Question: which biaxial strain in the (111) plane gives LuH2 (fluorite) an in-plane stress of -1.037 GPa, within 0.090 GPa? It is answered by runs with CHGNet 0.3.0 in the chgnet package. Results can be obtained for -1, -0.5, +0.5 and +1 %, and for no other settings.

At -0.5 %, the first run gives -0.549 GPa. So far the result is too high, and more stretching needs more tensile stress. This points to -1 % as the next setting. It gives -0.992 GPa. Since this lies within the tolerance of the target value, no further runs are needed.